We look for the biaxial strain in the (001) plane at which the density of KFeSeS (Cc) reaches 3.200 g/cm³ within 0.009 g/cm³, and answer this with PBE calculations in VASP. Calculations are possible at 0, +1.2, +2.4 and +3.6 % and at no intermediate or further settings.

We start at 0 % and obtain 3.260 g/cm³. The current result is too high. It is known that stretching a crystal usually lowers its density. The search accordingly steps to +2.4 %, where the value becomes 3.136 g/cm³.

A straight line through the last two runs reaches the target at about +1.2 %. The nearest available setting is +1.2 %, and it gives 3.197 g/cm³. This lies within the tolerance of the target, so the search ends.